### Tuning the band gap of YNbSiGeS8 (I-4m2) through the biaxial strain in the (001) plane

To find the biaxial strain in the (001) plane at which YNbSiGeS8 (I-4m2) attains a band gap of 1.07 eV, within 0.01 eV, we performed a series of r2SCAN calculations with VASP. The crystal structures used in these calculations had been relaxed beforehand with LDA. Since runs are possible only at -3, -2, -1 and 0 %, the answer is restricted to these values.

At 0 %, the initial run gives 0.92 eV. With the first run at the edge of the range giving too low a value, the search could continue in one direction only, and the run at -2 % then gave 1.07 eV. The result is thus within the tolerance, and the search concluded after two runs in total.